# Finding which of the crystals of space group R-3m reach a wanted volume per atom

The question is which of 13 crystals of space group R-3m has a volume per atom within 0.8 Å³ of 15.2 Å³. Calculations with PBE in GPAW 26.7.0 are made for one candidate after another.

The following table lists the mean atomic mass, which is known for every candidate.

| candidate | mean atomic mass (u) |
|---|---|
| In5Bi | 130.5 |
| InBN2 | 38.4 |
| NbMoN2 | 54.2 |
| NaInCl4 | 46.6 |
| NaVS2 | 34.5 |
| LuY | 131.9 |
| CuSn | 91.1 |
| AgAsS2 | 61.7 |
| TiNbC2 | 41.2 |
| La2Al3Fe | 69.1 |
| NaPF4 | 21.7 |
| Zn4GaHgOs2 | 114.0 |
| CoPtSi4 | 61.1 |

Earlier results for crystals of space group R-3m show that those with a higher mean atomic mass mostly have a larger volume per atom. This guides the choice of candidates.

The search starts with InBN2, which gives 9.1 Å³.

Being below the target, this calls for a candidate with a higher mean atomic mass. La2Al3Fe, at 69.1 u, gives 21.4 Å³.

A straight line through the last two points indicates a mean atomic mass of about 53.6 u, and NbMoN2, whose mean atomic mass of 54.2 u is the nearest among the rest, returns 10.4 Å³.

A straight line through the last two results puts the target at a mean atomic mass of about 60.7 u. Of the crystals left, CoPtSi4 comes nearest (61.1 u) and gives 14.6 Å³.

This crystal is therefore the one that was sought.